Task: find which of 8 crystals of two elements has an elastic constant C33 of 93.3 GPa, within 10.0 GPa. Elastic constant C33 is calculated one candidate at a time with PET-OMAD-S in UPET. The table lists the volume per atom of every candidate, taken from earlier calculations.

| candidate | structure | volume per atom (Å³) |
|---|---|---|
| Al5Hg | P-6m2 | 17.5 |
| LaCd4 | I4/mmm | 24.9 |
| BaI2 | P-62m | 40.2 |
| Ag2Sb | R-3m | 20.0 |
| Na2Tl | P6/mmm | 27.3 |
| TaPd2 | I4/mmm | 15.5 |
| IrRu2 | CdI2 type | 13.6 |
| Si5Ge7 | P3 | 21.5 |

Among crystals of two elements, a larger volume per atom has mostly gone with a lower elastic constant C33 in earlier results. The search uses this to choose candidates.

The search starts with Na2Tl: elastic constant C33 is 39.2 GPa. LaCd4 follows, chosen for its smaller volume per atom of 24.9 Å³. Result: 88.7 GPa. With this result inside the tolerance, this crystal is the answer. The search ends.